### The band gap of MgPbS2 (R3m) as a function of pressure, with a search for a target value

I look for the pressure at which the band gap of MgPbS2 (R3m) comes to 1.00 eV, within 0.02 eV, using TPSS in VASP. The crystal structures had been relaxed with LDA before these calculations. I could only run the calculations at 0, 2, 4, 6 and 8 GPa.

I start at 0 GPa, which gives 1.27 eV.
At the extreme setting used first, the computed value is too high. The remaining settings lie on a single side, and 4 GPa is taken next. It gives 1.01 eV.
With this, the search is done. The result is within the tolerance, and it took two runs.